## Selection among crystals that contain silicon by band gap

We sought, among 13 crystals that contain silicon, one with a band gap of 5.210 eV, within 0.100 eV. The band gap was calculated for one candidate at a time, using LDA in VASP. The crystal structures used here had previously been relaxed with PBE.

For every candidate, the mean atomic mass is available beforehand, as listed below.

| candidate | structure | mean atomic mass (u) |
|---|---|---|
| Si3GeC2 | C222_1 | 30.15 |
| HfNb3Si4 | Pm | 71.19 |
| TaSi2C3 | Imm2 | 45.53 |
| SiGe2Sn | C2/m | 73.01 |
| SiO2 | P4_32_12 | 20.03 |
| GeSiC2 | R3m | 31.18 |
| SiGeO4 | Cmmm | 27.45 |
| ZnW6SiSe6 | P-6 | 119.31 |
| LaNi2SiSn | I4mm | 80.62 |
| Si7Ge3 | Cm | 41.45 |
| Si5Ge | Imm2 | 35.51 |
| ZrHfSi2O8 | P2 | 37.82 |
| NiPdSi2 | Pmc2_1 | 55.32 |

In earlier results for crystals that contain silicon, those with a higher mean atomic mass were mostly found to have a smaller band gap, and the candidates were selected accordingly.

1. For Si5Ge, the first candidate, the calculated band gap is 0.480 eV.
2. With the value below the target, we turned to SiO2, whose mean atomic mass is lower at 20.03 u, giving 5.218 eV.

The search among crystals stopped here, with the sought crystal identified after two runs.